We want to find the pressure at which Be (hcp) has a density of 2.051 g/cm³, within 0.010 g/cm³. To find it, we use calculations with PBEsol, carried out in VASP 6.6.1. Calculations are available only at the following settings: 0, 4, 8, 12 and 16 GPa.

We start at 4 GPa and obtain 1.964 g/cm³. The value so far is too low. Since pressure raises the density, the next setting should lie on the side this indicates, so we try 12 GPa. It gives 2.073 g/cm³.

The target lies between the results at 4 GPa and 12 GPa, so the next run is at 8 GPa, between the two. It gives 2.020 g/cm³. Neither 8 GPa nor 12 GPa reaches 2.051 g/cm³ within the tolerance, although the target lies between their results and no setting lies between them. We therefore report 12 GPa, with 2.073 g/cm³, as the closest. Linear interpolation suggests the target would be met at about 10.3 GPa.